Which of 10 crystals of four elements has a minimum direct gap of 2.68 eV, within 0.10 eV? The minimum direct gap is calculated with PBEsol in the unnamed code, one candidate at a time.

The formation energy of each candidate is known from earlier calculations:

\begin{tabular}{lrr}
\hline
candidate & structure & formation energy (eV/atom) \\
\hline
Na6WSiO8 & P2 & -2.060 \\
SrCdSn2P4 & I-4 & -0.213 \\
PbSbS2Br & C2/m & -0.551 \\
Al2In4As5P & P3m1 & -0.255 \\
Sc4AlInN6 & C2/m & -1.498 \\
AlGaCu2O4 & R-3m & -1.737 \\
Ca2PH3O6 & P-62m & -2.012 \\
Ba2BiSbO6 & R-3 & -2.114 \\
Cs2Pb2I3Br3 & Pmmm & -1.277 \\
Ti2Pt2SiGe & R3m & -0.942 \\
\hline
\end{tabular}

The choice is guided by a trend seen earlier for crystals of four elements. Those with a higher formation energy mostly show a smaller minimum direct gap.

Candidate 1 is PbSbS2Br. The calculation gives 1.29 eV.

Below the target. Next is Sc4AlInN6, with a formation energy of -1.498 eV/atom, which is lower. The calculation gives 1.61 eV.

Since the value lies below the target, we take Ba2BiSbO6, whose formation energy is lower at -2.114 eV/atom. Its result is 2.72 eV.

The result is within the tolerance. This is the crystal we were searching for.